I looked for a crystal with a minimum direct gap of 0.57 eV, within 0.10 eV, among 11 crystals that contain germanium, working through them one at a time with LDA in VASP 6.6.1.

The table below lists the mean nearest-neighbour distance of each candidate, taken from earlier calculations.

```
candidate,mean nearest-neighbour distance (Å)
ZrGeO4 (I-4m2),1.92
Si2Ge (P3m1),2.36
ZnCu2GeS4 (I-4),2.25
SiGeN2O (Cc),1.69
ZrGeO4 (P-4m2),1.94
GeO2 (I4_1/amd),1.87
Si3GeO8 (R3m),1.61
Si2Ge3Sn (Imm2),2.41
KGe3P3 (Pmc2_1),2.45
TiGeO3 (cubic perovskite),2.06
Si4Ge (C2/m),2.35
```

In earlier results for crystals that contain germanium, the ones with a larger mean nearest-neighbour distance mostly have a smaller minimum direct gap, so I picked candidates with that in mind. My first choice was Si4Ge, and its minimum direct gap turned out to be 0.79 eV. To bring the value down, the next candidate needed a larger mean nearest-neighbour distance, so I took Si2Ge3Sn (2.41 Å), which gave 0.51 eV. This is therefore the crystal the search was meant to find, reached after two runs.